# Search across crystals of space group P4/mmm for a given density

The aim is to find, among 15 crystals of space group P4/mmm, one with a density of 9.670 g/cm³ within 0.300 g/cm³. Candidates are calculated one by one using r2SCAN in the unnamed plane-wave code.

Below, the candidates are listed together with their mean atomic mass, which is known beforehand.

```
candidate   mean atomic mass (u)
TiAl                        37.4
InAu2Pd                    153.8
Sr2NbPbO6                   57.1
Ru4SiGe                     84.2
CuRu3                       91.7
ZnAl2SiO6                   24.3
ScPb2SbO6                   67.7
TiAl2Ag                     52.4
ZrTaC2                      74.0
Sr3Zr2RuO9                  46.0
FeSi2                       37.3
ZrSF2                       40.3
InNi2Ag                     85.0
GeSnPb2Se4                 115.2
Sr2NbFeO6                   42.0
```

The search draws on a trend seen in earlier results for crystals of space group P4/mmm, where a higher mean atomic mass mostly comes with a higher density.

1. The calculation for TiAl2Ag, the first candidate, yields a density of 5.398 g/cm³.
2. The result lies below the target. We therefore move to a higher mean atomic mass and try CuRu3 (91.7 u), which gives 11.589 g/cm³.
3. Drawing a straight line through the two most recent results points to a mean atomic mass near 79.5 u. We therefore try Ru4SiGe (84.2 u) and obtain 9.284 g/cm³.
4. The last result is short of the target, so the search moves to InNi2Ag, which has a higher mean atomic mass (85.0 u). It returns 9.871 g/cm³.

As this falls within the tolerance, the search ends with this crystal after four runs.